# Finding a crystal with a chosen median optical transition energy among crystals of three elements

The task is to find, among 13 crystals of three elements, a crystal with a median optical transition energy of 11.831 eV give or take 0.400 eV. We work through the candidates one by one, using mBJ in VASP 6.6.1. Before these calculations, all structures were relaxed with HSE06.

For each candidate, the band gap is already known from earlier calculations. The values are collected in the following table.

```
candidate                  band gap (eV)
TiSnO3 (P4mm)                        1.6
MgSiO3 (R-3)                         8.2
SiGeO4 (I-4)                         7.8
GeSnO3 (cubic perovskite)            2.8
LaInO3 (cubic perovskite)            1.8
HfGeO3 (cubic perovskite)            2.4
CaHF (P4/nmm)                        5.7
LaAlO3 (cubic perovskite)            4.2
LaYO3 (cubic perovskite)             1.8
Mg3ZnSe4 (P-43m)                     3.5
ZnSiN2 (Pna2_1)                      4.4
TiGeO3 (cubic perovskite)            2.6
Mg5ZnO6 (P-6m2)                      4.6
```

Earlier results for crystals of three elements show that those with a larger band gap mostly have a higher median optical transition energy as well. We use this to guide the choice among the candidates.

We begin with ZnSiN2, which gives 10.493 eV.

The result is below the target. We therefore move to a larger band gap and try CaHF (5.7 eV), which gives 11.731 eV.

This is the crystal that meets the target, found after two runs.